Among 9 crystals that contain iron, I looked for one with a density of states near the Fermi level of 0.559 states/eV per atom (within 0.020 states/eV per atom), calculating candidates one by one with PBEsol in VASP.

The mean nearest-neighbour distance of each candidate is known from earlier calculations and is listed below.

| candidate | mean nearest-neighbour distance (Å) |
|---|---|
| FeMo7 (Im-3m) | 2.682 |
| MnFePt2 (Pmmm) | 2.654 |
| Fe3CoPd3 (Cm) | 2.541 |
| Fe4Ni3Pt (P4/mmm) | 2.493 |
| FePd2Pt (Pmmm) | 2.664 |
| MnFe2BiO6 (R3) | 1.967 |
| LaFeO3 (Imma) | 2.029 |
| Fe2Cu2AsP (P4mm) | 2.259 |
| FeRuO3 (R3c) | 1.944 |

Earlier results for crystals that contain iron show that those with a larger mean nearest-neighbour distance mostly also have a higher density of states near the Fermi level, and this is used to guide the choice of candidates.

For the first candidate, Fe4Ni3Pt, the density of states near the Fermi level comes out as 0.653 states/eV per atom. That is too high, so the next candidate should have a smaller mean nearest-neighbour distance: LaFeO3, at 2.029 Å. It gave 0.546 states/eV per atom. With this result, the crystal sought has been found, after two runs.